# Finding the thickness of a film with (010) faces that gives FeCoNi (Imm2) a chosen density of states near the Fermi level

This section searches for the thickness of a film with (010) faces that brings the density of states near the Fermi level of FeCoNi (Imm2) to 1.26 states/eV per atom, to within 0.02 states/eV per atom, using PBEsol calculations in VASP 6.6.1. Runs are possible at 3.5, 5.3, 7 and 8.8 Å, and not at any setting in between.

The search starts at 7 Å, with a result of 1.19 states/eV per atom. The value is too low, but one run alone does not show the direction. A run at 8.8 Å follows and gives 1.18 states/eV per atom.

Going in the other direction, the next run at 5.3 Å gives 1.26 states/eV per atom. Since this falls within the tolerance, the search is complete after three runs.